# Locating the biaxial strain in the (001) plane at which Rb2Se (antifluorite) reaches the wanted minimum direct gap

At which biaxial strain in the (001) plane does the minimum direct gap of Rb2Se (antifluorite) come to 2.553 eV, within 0.007 eV? We answer this with r2SCAN runs in GPAW. The setup allows runs at -1.2, 0, +1.2 and +2.4 % and at no other settings.

First run at 0 %: 2.522 eV.

That is too low, and one run does not show which way to go. A second run at -1.2 % gives 2.557 eV.

This is within the tolerance, so the search stops here.

Between the runs, interpolation places exactly 2.553 eV at roughly -1.06 %.